Which of 9 indium-doped crystals that contain oxygen has a substitution energy of 7.38 eV, within 0.20 eV? I calculate the substitution energy with PBE in the unnamed code, one candidate at a time. For each candidate, the change in volume per atom from earlier calculations is:

```
candidate  crystal structure                      defect  change in volume (%)
VMnB2O6                  R-3  In-doped, cell of 40 atoms                  2.13
ScTaPb2O6               Amm2  In-doped, cell of 30 atoms                 −0.08
SrSnB2O6                 R-3  In-doped, cell of 40 atoms                  1.19
SrTiO3                   R3m  In-doped, cell of 35 atoms                  2.87
TiSiO4                    P2  In-doped, cell of 36 atoms                  4.13
SiGe3O8                 P2/m  In-doped, cell of 48 atoms                  3.66
Si2GeO6                   C2  In-doped, cell of 36 atoms                  4.03
MgGa2O4                 Imma  In-doped, cell of 56 atoms                  1.46
Mg2SnO4                 Imma  In-doped, cell of 28 atoms                  0.63
```

For indium-doped crystals that contain oxygen, earlier results link a larger change in volume per atom to a higher substitution energy in most cases. I pick candidates with this in mind. First I calculate In-doped SrSnB2O6 and get 2.12 eV. Too low, so I move to a larger change in volume per atom and pick In-doped TiSiO4 (4.13 %). The result is 7.42 eV. This crystal meets the target, and I end the search.